# Screening crystals of 5 elements by their band gap

Our question is which of 13 crystals of 5 elements has a band gap equal to 2.51 eV, within a tolerance of 0.10 eV. We answer it by calculating one candidate at a time, with PBEsol in CP2K.

The following table gives the volume per atom for every candidate. These values were obtained in earlier calculations.

```
candidate,volume per atom (Å³)
LaNbSiGeO8 (I-4m2),12.35
Ba2ScGaO4F2 (I4/mmm),13.73
Cs2K3LiTeO2 (P-4m2),32.28
TiSiGe2N4O2 (P1),14.17
Pb4TeSeSO (P2/m),27.46
Cr3Ag2TeSe4S2 (P3),18.53
AlGaIn2Sb2As2 (Cm),29.03
KBaHfNbO6 (F-43m),13.64
Cs2K3CuTeO2 (P-4m2),32.39
Sc2AlGaS5O (Cm),18.26
Sr3Al6In2CdSb3 (P31m),28.16
BaNaTiBiO6 (F-43m),13.64
Sr3Al6InCd2Sb3 (P31m),27.99
```

Among crystals of 5 elements, a larger volume per atom has mostly gone together with a smaller band gap in earlier results. This helps us decide which candidate to try next.

The first candidate is Sc2AlGaS5O, with a calculated band gap of 0.65 eV. The result falls short of the target. Following the rule of thumb, we move to a smaller volume per atom and calculate LaNbSiGeO8, whose volume per atom is 12.35 Å³. The result is 2.45 eV. Its value matches the target of 2.51 eV within the tolerance, so this crystal is the one we sought.